The exercise asked at which strain along [001] under uniaxial stress the density of HfNiGe2 (Pmn2_1) reached 9.691 g/cm³, within 0.009 g/cm³. Calculations with SevenNet-0 in SevenNet were used to answer it. Only -2.4, -1.2, 0, +1.2 and +2.4 % were open to calculation, so the answer had to be chosen from among these values.

We began at 0 % and obtained 9.744 g/cm³. Given a value that was too high, and given that stretching a crystal usually lowers its density, the search moved to +2.4 %. The calculation returned 9.645 g/cm³.

According to a straight line through the two latest points, the target lay near +1.3 %. A run at +1.2 %, as close to this as possible, gave 9.695 g/cm³. With the result inside the tolerance around the target of 9.691 g/cm³, the search finished after three runs.